Search over biaxial strain in the (100) plane for a chosen volume per atom of Ga5InSe4S2 (Cm)

The aim was to find the biaxial strain in the (100) plane at which the volume per atom of Ga5InSe4S2 (Cm) reached 24.629 Å³, within 0.030 Å³. Calculations with PBE+D3(BJ) in GPAW were used. Runs were possible only at 0, +1.2, +2.4 and +3.6 %.

The search started at +2.4 %, which gave 24.845 Å³.

The last value came out too high. As stretching a crystal usually gives it more volume, the appropriate side was clear, and +1.2 % produced 24.642 Å³.

That met the target of 24.629 Å³ within the tolerance, which closed the search.